The aim is the share of Pt replaced by Pd at which PtS (P4_2/mmc) has a Young's modulus of 95 GPa, to within 2 GPa. Calculations use PBEsol in VASP 6.6.1. Runs are restricted to 0, 25, 50, 75 and 100 %, and the search is confined to these settings.

At 50 %, the first calculation gives 74 GPa. That is too low, and one run does not show which way to go, so a second run follows at 100 %. It gives 57 GPa.

That moved away from the target. The next run is on the other side, at 25 %, and gives 85 GPa. The step helped but fell short. Further on, at 0 %, the result is 94 GPa. That result is within the tolerance, and the search stops after four runs.